Bi2SeO2 (I4/mmm): locating a target density as a function of pressure

A target density of 9.367 g/cm³ for Bi2SeO2 (I4/mmm), within 0.020 g/cm³, is approached by varying the pressure, with each run computed using PBE in VASP 6.6.1. Only the settings 0, 1.5, 3 and 4.5 GPa were accessible to the calculations.

At 0 GPa, a value of 9.186 g/cm³ is obtained.
Because pressure raises the density and the current value was too low, 1.5 GPa was chosen for the next run, giving 9.362 g/cm³.
With this value, the target of 9.367 g/cm³ is reached within the tolerance after two runs, and the search was stopped.